Finding the biaxial strain in the (001) plane that gives RuSb2 (Pnnm) a target strain normal to the plane

For RuSb2 (Pnnm), the biaxial strain in the (001) plane is sought at which the strain normal to the plane comes to 1.1 % (within 0.1 %). Calculations with rev-vdW-DF2 in CP2K 2026.2 were used for this. Runs can only be performed at the following settings: -2, -1, +1 and +2 %.

A first calculation was made at -1 %, giving 0.6 %.

The value so far is too low. Since a crystal that is stretched in a plane usually gets thinner across it, the next run uses -2 %, which gives 1.3 %. No available setting reaches the target of 1.1 % within tolerance. It is bracketed by the neighbouring settings -2 % and -1 %, of which -2 % is closer, with 1.3 %. From a straight line between the two results, the target would be met at about -1.7 %.